**A screen of crystals that contain cadmium for a desired formation energy**

Among 9 crystals that contain cadmium, the search is for a crystal with a formation energy of -1.396 eV/atom, within 0.070 eV/atom, and the candidates are taken one by one and calculated with PBEsol using Quantum ESPRESSO 7.5. Each candidate's mean atomic mass is available beforehand and is given in the following table.

```
candidate           mean atomic mass (u)
BaCd2As2 (P-3m1)                  102.40
CdAuPd6 (P4/mmm)                  118.49
AlCdAsSe (R3m)                     73.32
Cd3HgTe2S2 (P3m1)                 107.14
Cd3HgSe4 (R3m)                    106.71
LiCdCu2 (P6_3/mmc)                 61.61
Mg4ZnCdO6 (C2/m)                   30.92
ZnCdWMoO8 (P2)                     48.80
Zn6CdO7 (Imm2)                     44.05
```

For crystals that contain cadmium, earlier results indicate that a higher mean atomic mass mostly comes with a higher formation energy. This relation is used to direct the search. The first crystal calculated is Cd3HgTe2S2, which gives -0.370 eV/atom. The result is too high, so a candidate with a lower mean atomic mass is needed, and LiCdCu2, at 61.61 u, gives 0.000 eV/atom. This result for LiCdCu2 departs from the expected trend and moves away from the target, a sign that other factors besides the mean atomic mass play a part. The search is therefore continued. With the value too high, the next choice is Mg4ZnCdO6, which has a lower mean atomic mass of 30.92 u and gives -2.221 eV/atom. A straight line through the last two results puts the target at a mean atomic mass of about 42.32 u. Among the remaining candidates, Zn6CdO7 comes nearest, with 44.05 u, and it gives -1.389 eV/atom. The search therefore ends with this crystal, which matches the target of -1.396 eV/atom after four runs.